**Search over biaxial strain in the (0001) plane for a given elastic constant C11 of BN (P-6m2)**

The question is which biaxial strain in the (0001) plane brings the elastic constant C11 of BN (P-6m2) to 983.37 GPa, with a tolerance of 9.00 GPa. It is answered with rev-vdW-DF2 calculations in Quantum ESPRESSO. The available settings are limited to -1.6, -0.8, 0, +0.8 and +1.6 %.

Starting at −0.8 %, the result is 928.72 GPa. This is below the target, and one run does not show which direction raises it, so a second run is made at +0.8 %. It gives 836.85 GPa. The linear estimate from the last two runs is about −1.75 %. The closest setting that can be run is −1.6 %, and it gives 977.79 GPa. The value falls inside the tolerance, which ends the search.